Worked example: the biaxial strain in the (0001) plane at which Zr2TiC (P6_3/mmc) reaches a given mean nearest-neighbour distance

The task is to find the biaxial strain in the (0001) plane at which Zr2TiC (P6_3/mmc) has a mean nearest-neighbour distance of 2.4950 Å, within 0.0010 Å. Each trial is a PET-OMat-S calculation in UPET 0.3.1. We are restricted to the settings -1.6, -0.8, 0, +0.8 and +1.6 %, since runs are possible at these and at no others.

Starting at 0 %, the result is 2.5013 Å. As the current value is too high and stretching a crystal usually moves its atoms apart, the search moves to -1.6 %. This gives 2.4899 Å. A straight line through the last two runs reaches the target at about -0.88 %. The nearest available setting is -0.8 %, which gives 2.4955 Å. We are within the tolerance, so the search is complete.